**The band gap of crystals of space group P-4m2 and the search for a target value**

The question is which of 15 crystals of space group P-4m2 reaches a band gap of 2.028 eV, to within 0.090 eV. Each candidate is calculated in turn using AM05 in SIESTA.

The table below lists the volume per atom of every candidate, taken from earlier calculations.

| candidate | volume per atom (Å³) |
|---|---|
| Si3C | 14.72 |
| SiGeSn2O8 | 24.24 |
| NaLiHgTe2 | 30.10 |
| Rb3K3Au2O2 | 31.27 |
| Hf2SiGeO8 | 24.30 |
| GeSnO4 | 10.84 |
| Rb3K3Ag2O2 | 32.44 |
| NaAgHgTe2 | 29.40 |
| SiGePb2O8 | 26.50 |
| Al2GaInP4 | 21.87 |
| GaAlP2 | 20.62 |
| HfSiO4 | 9.91 |
| Rb3K3Cu2O2 | 31.58 |
| HfTiO4 | 10.36 |
| Ga2SbP | 24.66 |

The next candidate was chosen using a trend from earlier results for crystals of space group P-4m2: a larger volume per atom mostly goes with a smaller band gap.

1. The first candidate is Si3C, and its band gap comes out as 0.000 eV.
2. The value lies below the target. The next candidate, HfSiO4, has a smaller volume per atom of 9.91 Å³ and gives 2.031 eV.

This is within the tolerance, and the search ended after two runs with this crystal.